The task is to find, among 15 crystals that contain manganese, one with a volume per atom of 12.355 Å³ to within 0.200 Å³. I run PBE in VASP 6.6.1 for one candidate after another. The candidates and their known mean atomic mass are as follows.

```
candidate    structure  mean atomic mass (u)
HoMn9Ge2      I4_1/amd                 67.05
Mn2CdFe4Ge        R-3m                 64.79
Mn3Fe3Sn2N2      P-4m2                 59.78
MnNiP            P-62m                 48.20
BaCaMn2O6        Fm-3m                 38.33
Mn3AlPt12        P-6m2                158.30
MnCu5             P2/m                 62.11
SmMnP             Cmcm                 78.76
Mn3Pd5Sn2         R-3m                 93.43
Mn2P             P-62m                 46.95
Er6Mn22Al        Fm-3m                 77.21
MnAu2           I4/mmm                149.63
MnFePdPt          Pmmm                103.07
Sm2Mn3Cu9P7         Pm                 59.73
DyMn6GaGe5       P-6m2                 71.15
```

Earlier results for crystals that contain manganese show that those with a higher mean atomic mass mostly have a larger volume per atom. I use this to choose the next candidate.

My first run is for MnNiP, and the result is 11.424 Å³.

Since this falls short, the next candidate should have a higher mean atomic mass. I choose MnCu5, at 62.11 u, and get 12.344 Å³.

This is the crystal I was looking for, so the search ends here.